**Crystals of space group Ima2 and the search for a wanted minimum direct gap**

We look among 13 crystals of space group Ima2 for one whose minimum direct gap equals 1.398 eV to within 0.100 eV. Each candidate in turn receives a PBE calculation in VASP. Each candidate comes with a known mean atomic mass, listed here.

| candidate | mean atomic mass (u) |
|---|---|
| CdZnS2 | 60.5 |
| Ca2In2O5 | 43.3 |
| SnSiO4 | 35.1 |
| SiGeO4 | 27.5 |
| K2Zn3P2Cl2 | 45.2 |
| In2TeO | 93.3 |
| KNaGeAs2 | 56.9 |
| In2Pb2O5 | 80.4 |
| Ba2ZnBiSb | 134.2 |
| HfSiO4 | 45.1 |
| K2Zn3P2I2 | 65.6 |
| K2Zn3P2Br2 | 55.1 |
| BaLi2Si4 | 37.6 |

The choice of the next candidate follows a trend seen in earlier results for crystals of space group Ima2: a higher mean atomic mass mostly comes with a smaller minimum direct gap.

The search starts with SiGeO4. Its minimum direct gap is 3.918 eV.

Too high a value calls for a higher mean atomic mass. With 80.4 u, In2Pb2O5 fits, and its calculation yields 1.348 eV.

The crystal therefore satisfies the condition, and the search stops here.